For Cs2InAuCl6 (Pmn2_1), the pressure is sought at which the minimum direct gap equals 1.25 eV to within 0.02 eV. Each run uses PBE in VASP 6.6.1. The available settings are limited to 0, 2, 4 and 8 GPa.

The search begins at 2 GPa, with a result of 0.98 eV. This falls short of the target. A second run at 4 GPa is needed to find the direction, and it gives 1.06 eV.

A straight line through the last two runs reaches the target at about 8.7 GPa. The nearest available setting is 8 GPa, which gives 1.26 eV. With this result inside the tolerance, the search is complete after three runs.